# Which pressure gives HfTa3C4 (Pm-3m) the density we want?

The task is to find the pressure at which HfTa3C4 (Pm-3m) has a density of 14.098 g/cm³, within 0.020 g/cm³. I use PBE in VASP 6.6.1 for the calculations. Runs are available at 0, 2.5, 5 and 7.5 GPa and at no other setting.

Starting at 0 GPa, I obtain 13.886 g/cm³. The value so far is too low. Since pressure raises the density, I know which side to search on, and I try 5 GPa next. It gives 14.109 g/cm³. Close enough: the search finishes here, after two runs in total.